**Selecting from films that contain molybdenum by density of states near the Fermi level**

Among 14 films that contain molybdenum, we look for one with a density of states near the Fermi level of 0.596 states/eV per atom, within 0.030 states/eV per atom. The density of states near the Fermi level is calculated with PBEsol using the unnamed code, for one candidate after another. Each candidate's mean nearest-neighbour distance has been calculated before, and the values are summarised below.

```
candidate         crystal structure                    film  mean nearest-neighbour distance (Å)
Fe2MoB4(001)                   Immm                   6.2 Å                               1.9372
W2MoSi5Ge(010)                   Cm                   9.1 Å                               2.5306
RuMo(11-20)                 WC type                   6.9 Å                               2.5801
TaMo3N4(10-10)                P-3m1                  12.3 Å                               2.1267
TaMo2(100)                     Fmmm                   4.8 Å                               2.5153
VMoN2(10-10)                  P-3m1                   9.6 Å                               2.0219
MoSiGe(110)                    I4mm                   9.2 Å                               2.5516
MoP(11-20)                  WC type                  11.2 Å                               2.4064
CrW2MoN4(010)                    Cm                   4.2 Å                               2.0118
TaWMoP3(11-20)                 P3m1                   8.1 Å                               2.4135
Ta5Nb2W5Mo3(100)                  –  8 Å, Nb at the surface                               2.6028
BaMo3Te3(0001)               P6_3/m                  11.4 Å                               2.7915
MoSiC2(11-20)                  P3m1                   9.3 Å                               1.8907
IrMo(10-10)                    R-3m                   6.3 Å                               2.6284
```

Earlier results for films that contain molybdenum show that those with a larger mean nearest-neighbour distance mostly have a higher density of states near the Fermi level, and this guides the choice of candidates.

1. The search starts with TaMo2(100), which gives 1.504 states/eV per atom.
2. Too high. MoSiC2(11-20), with a smaller mean nearest-neighbour distance of 1.8907 Å, comes next. It yields 0.391 states/eV per atom.
3. A linear estimate from the two most recent results suggests a mean nearest-neighbour distance of roughly 2.0057 Å. The closest candidate left is CrW2MoN4(010), at 2.0118 Å, which yields 0.635 states/eV per atom.
4. This is too high, so a crystal with a smaller mean nearest-neighbour distance comes next: Fe2MoB4(001), with 1.9372 Å. It gives 0.577 states/eV per atom.

Since the result lies within the tolerance of the target, this is the crystal we were searching for.